We want to find the pressure at which Co3O4 (Fd-3m) has a volume per atom of 9.377 Å³, to within 0.010 Å³, using PET-OMat-S+D3(BJ) in UPET. The settings open to us are 0, 1.5, 3 and 4.5 GPa, and no runs are possible in between.

The first run, at 0 GPa, gives 9.453 Å³. Our current value is too high. Physics points the way here: pressure lowers the volume per atom. Following that, we moved to 1.5 GPa and obtained 9.382 Å³. This meets the tolerance, and the search is finished.